For Zr2CN (P4/mmm), the density depends on the strain along [001] under uniaxial stress. Runs with PBEsol in VASP 6.6.1 are used to find where it equals 6.98 g/cm³, within 0.01 g/cm³. Calculations can be run only at the settings -3, -1.5, 0, +1.5 and +3 %.

We begin at −1.5 %. The result is 7.12 g/cm³. At this stage the value is too high. Because stretching a crystal usually lowers its density, the search moves to +1.5 %. The result is 6.98 g/cm³. The tolerance is satisfied. The search therefore ends.